**Selection of a crystal with a chosen elastic constant C33 from crystals of two elements**

Among 11 crystals of two elements, one is sought whose elastic constant C33 equals 337.9 GPa to within 10.0 GPa. Candidates are calculated one by one with PBEsol in SIESTA 5.4.2.

The table lists the volume per atom of each candidate, taken from earlier calculations.

\begin{tabular}{lrr}
\hline
candidate & structure & volume per atom (Å³) \\
\hline
La2P & I4/mmm & 26.665 \\
CdO & P4\_2/mnm & 17.057 \\
MgS & wurtzite & 23.117 \\
TiCu & NiAs type & 15.600 \\
NbS & I4\_1md & 15.216 \\
Ge3Sn & P-4m2 & 26.323 \\
AlSb & wurtzite & 29.598 \\
SiO2 & rutile & 7.901 \\
MoO3 & P4/nmm & 14.031 \\
SnO2 & rutile & 12.568 \\
HfO2 & P4\_2/nmc & 10.903 \\
\hline
\end{tabular}

Among crystals of two elements, a larger volume per atom has mostly gone with a lower elastic constant C33 in earlier results. The choice of candidates follows this.

The first candidate is La2P. Its elastic constant C33 comes out as 132.1 GPa. The result falls short of the target. The next candidate should have a smaller volume per atom, and CdO, at 17.057 Å³, is chosen. It yields 161.5 GPa. A value below the target calls for a smaller volume per atom. The choice is HfO2, whose volume per atom is 10.903 Å³, and its result is 331.8 GPa. The target was 337.9 GPa. This crystal meets it within the tolerance, so the search stops here.